Finding the biaxial strain in the (001) plane that gives Hf2Zn3Rh3 (P4mm) the wanted density

Using VASP 6.6.1 with PBE, I searched for the biaxial strain in the (001) plane at which the density of Hf2Zn3Rh3 (P4mm) comes to 11.16 g/cm³, within 0.01 g/cm³. Calculations were possible at 0, +0.5, +1 and +1.5 %, and at no other settings.

At 0 % the result is 11.19 g/cm³. Stretching a crystal usually lowers its density. Given that the value is too high, +1 % is the sensible next setting, and it gives 11.13 g/cm³.

The last two runs, joined by a straight line, hit the target at roughly +0.50 %. +0.5 % is the nearest setting I can use, and it gives 11.16 g/cm³. This one is inside the tolerance, and the search ends with three runs.